**The electron affinity of films with (11-20) faces: looking for a target value**

The question in this section is which of 15 films with (11-20) faces has an electron affinity of 4.2 eV, to within 0.1 eV. The electron affinity was calculated one candidate at a time with PBEsol in Quantum ESPRESSO. The following table shows the band gap of each candidate, which was obtained in earlier calculations.

| candidate | crystal structure | film | band gap (eV) |
|---|---|---|---|
| MgZn2CdS4(11-20) | R3m | 5.9 Å | 2.426 |
| InCuTeS(11-20) | R3m | 8.4 Å | 0.169 |
| TiSiC2(11-20) | P6_3mc | 6.4 Å | 0.833 |
| ZnTe(11-20) | wurtzite | 10.7 Å | 1.963 |
| Hg3Te2Se(11-20) | P3m1 | 4.5 Å | 1.207 |
| SrBi2O6(11-20) | P-31m | 11.2 Å | 0.773 |
| GaIn2As2P(11-20) | P3m1 | 4.2 Å | 1.597 |
| Pb5Te2Se2S(11-20) | R3m | 8.8 Å | 0.975 |
| CaZn2Sb2(11-20) | P-3m1 | 6.6 Å | 0.389 |
| Mg3ZnSe4(11-20) | R-3m | 9.6 Å | 0.735 |
| In5As3P2(11-20) | R3m | 8.5 Å | 0.989 |
| LaAgO2(11-20) | R-3m | 5.7 Å | 2.164 |
| Ga3In2As5(11-20) | R3m | 4.1 Å | 1.503 |
| KSn2AsBr2(11-20) | P-6m2 | 6.3 Å | 0.220 |
| GaIn4SbAs4(11-20) | R3m | 8.6 Å | 0.828 |

Previous results indicate that, for films with (11-20) faces, those with a larger band gap tend to have a smaller electron affinity. I used this to select the candidates.

The first candidate is Pb5Te2Se2S(11-20), and its electron affinity comes out as 3.8 eV. Since the result is too low, I moved to Mg3ZnSe4(11-20), whose band gap is smaller at 0.735 eV, and this gives 4.2 eV. As this falls within the tolerance, this crystal is the one sought, and no further crystals were examined.